## A target volume per atom among crystals of space group P-6c2

The question: which of 15 crystals of space group P-6c2 has a volume per atom of 17.6 Å³, within 0.2 Å³? The volume per atom is calculated with PBE+U in VASP, one candidate at a time.

For each candidate, the mean atomic mass is already known:

| candidate | mean atomic mass (u) |
|---|---|
| RbVSi3O9 | 26.05 |
| CsMn3MoO9 | 38.40 |
| EuSi3GeO9 | 32.35 |
| CsMnBe3F9 | 27.56 |
| RbMg3NiF9 | 27.72 |
| KVGe3O9 | 32.28 |
| RbTaMn3O9 | 41.09 |
| CsMnZn3F9 | 39.64 |
| Be3TlNiF9 | 32.94 |
| BaCrSi3O9 | 29.83 |
| NaZn3FeF9 | 31.85 |
| CsZn3CoF9 | 39.93 |
| RbMnBe3F9 | 24.17 |
| RbMnAs3O9 | 36.37 |
| KMnAs3O9 | 33.06 |

Among crystals of space group P-6c2, a higher mean atomic mass mostly goes with a larger volume per atom. Earlier results show this. It guides which candidate to try next. Starting with RbVSi3O9, we obtain 13.9 Å³. Below the target, so we move to a higher mean atomic mass. RbMnAs3O9 (36.37 u) yields 17.1 Å³. The linear estimate from the last two results is a mean atomic mass of about 37.98 u. Among the remaining candidates, CsMn3MoO9 is nearest, with 38.40 u. The result is 17.6 Å³. This is the crystal we wanted. No further candidates are needed.